The aim is to find the biaxial strain in the (001) plane at which Al2Ga4SbAs4P (C2) attains a density of 4.49 g/cm³ (tolerance 0.01 g/cm³). Calculations with GFN1-xTB in tblite 0.8.0 are used to answer this. The runs were restricted to -2, -1, 0, +1 and +2 %, and no other settings can be evaluated.

The first run, at 0 %, gives 4.58 g/cm³. At this stage the result is too high. It is known that stretching a crystal usually lowers its density. The search therefore moves to +2 %, where the value is 4.50 g/cm³. The target is thereby reached within the tolerance, which ends the search after a total of two runs.